Which of 15 point defects in crystals that contain zirconium had a substitution energy of 4.3 eV, within 0.2 eV? To find out, we calculated the substitution energy of one candidate at a time, using MACE-MPA-0 in MACE. The following table shows the change in volume per atom for each candidate, taken from earlier calculations.

| candidate | crystal structure | defect | change in volume (%) |
|---|---|---|---|
| ZrAl3 | I4/mmm | Cd-doped, cell of 32 atoms | 1.1 |
| ZrB2 | P6/mmm | Hf-doped, cell of 24 atoms | -0.5 |
| ZrHfSi2 | P2_1/m | In-doped, cell of 32 atoms | 1.9 |
| ZrHfSi2O8 | I-4 | Ga-doped, cell of 24 atoms | 3.3 |
| ZrTi2VC4 | Pmmm | Mn-doped, cell of 32 atoms | -0.5 |
| ZrN | NiAs type | C-doped, cell of 36 atoms | 0.3 |
| ZrNiP2 | P4/nmm | Sb-doped, cell of 32 atoms | 2.3 |
| Ba3Zr2HfO9 | P-3m1 | Sr-doped, cell of 30 atoms | -0.7 |
| Zr4O | R-3 | Cl-doped, cell of 30 atoms | 2.1 |
| ZrHfC2 | R-3m | O-doped, cell of 28 atoms | -0.5 |
| ZrHf3O8 | Pmm2 | In-doped, cell of 24 atoms | 2.8 |
| ZrTiSi4 | Amm2 | Ge-doped, cell of 30 atoms | 0.5 |
| Zr2Ni | I4/mcm | Hf-doped, cell of 24 atoms | -0.2 |
| Zr2N | P4_2/mnm | C-doped, cell of 24 atoms | 0.6 |
| Zr2CN | R-3m | P-doped, cell of 28 atoms | 3.0 |

Our choice was guided by earlier results for point defects in crystals that contain zirconium. In those, a larger change in volume per atom had mostly come with a higher substitution energy.

Our first calculation was for O-doped ZrHfC2, which gave -4.1 eV. This was too low, so next we chose a crystal with a larger change in volume per atom: Ga-doped ZrHfSi2O8, whose change in volume per atom is 3.3 %. It gave 4.3 eV. This was the crystal we had been looking for, so the search stopped here.